Finding the right biaxial strain in the (10-10) plane for a chosen mean nearest-neighbour distance in Co3NiSi8 (R-3m)

We want the biaxial strain in the (10-10) plane at which Co3NiSi8 (R-3m) has a mean nearest-neighbour distance of 2.294 Å, to within 0.002 Å, and we find it with PET-OMat-S calculations in UPET 0.3.1. The choice is limited to the settings that can actually be calculated, namely -2, -1, 0, +1 and +2 %.

At +2 %, the first calculation comes out at 2.320 Å. Physics gives a clear hint here, since stretching a crystal usually moves its atoms apart. As the value so far is too high, the next step is +1 %, which yields 2.313 Å.

A straight line through the last two runs reaches the target at about −1.7 %. The nearest available setting is −2 %, which gives 2.283 Å. The linear estimate from the last two runs is about −0.9 %. The nearest setting to that is −1 %, and the run there gives 2.294 Å. That is close enough, and the search ends.